The task is to find, among 13 crystals that contain hafnium, a crystal whose formation energy is -1.856 eV/atom, with a tolerance of 0.100 eV/atom. Each candidate is calculated in turn using PBE in VASP 6.6.1. The mean atomic mass is already known for every candidate and is listed in the table below.

| candidate | mean atomic mass (u) |
|---|---|
| ZrHf2Nb (Pmm2) | 135.3 |
| HfFe6Si6 (P6/mmm) | 52.5 |
| ZrHfTaN3 (P2_1/m) | 82.1 |
| HfMnPb (P-62c) | 146.9 |
| Hf4Fe6CoGe6 (Im-3m) | 90.8 |
| HfCrCN (P4/mmm) | 64.1 |
| HfTiSiGe (Pmma) | 81.8 |
| Zr3HfGe2C2 (Cmm2) | 77.7 |
| HfTiIn2Si2 (P-3m1) | 85.4 |
| Hf2Ta3V3C8 (Pm) | 71.8 |
| Ba6HfTiO10 (I-42m) | 67.2 |
| Hf2TiNbO8 (C2/m) | 52.1 |
| MgHfCu2O4 (P-3m1) | 49.2 |

Within crystals that contain hafnium, earlier calculations suggest that a higher mean atomic mass usually comes with a higher formation energy. That tendency guides which candidate is tried next. First, ZrHf2Nb is calculated, giving 0.115 eV/atom. The result is above the target. We therefore move to a lower mean atomic mass and take HfTiSiGe (81.8 u), which gives -0.435 eV/atom. As the result lies above the target, the next choice is MgHfCu2O4, with a lower mean atomic mass of 49.2 u. It gives -1.805 eV/atom. Since this agrees with -1.856 eV/atom, the crystal sought has been found, after three runs.